### Finding the biaxial strain in the (0001) plane at which W4Se3S5 (P3m1) reaches a target mean nearest-neighbour distance

The target for W4Se3S5 (P3m1) is a mean nearest-neighbour distance of 2.438 Å, within 0.001 Å. The setting to find is the biaxial strain in the (0001) plane, and GFN1-xTB calculations in tblite are used for it. The choice is limited to -3, -2, -1 and 0 %. Settings in between can't be run.

We start at 0 % and get 2.444 Å. The value so far is too high. Since stretching a crystal usually moves its atoms apart, the next setting to try is −1 %. It gives 2.438 Å. Good enough. The search is finished.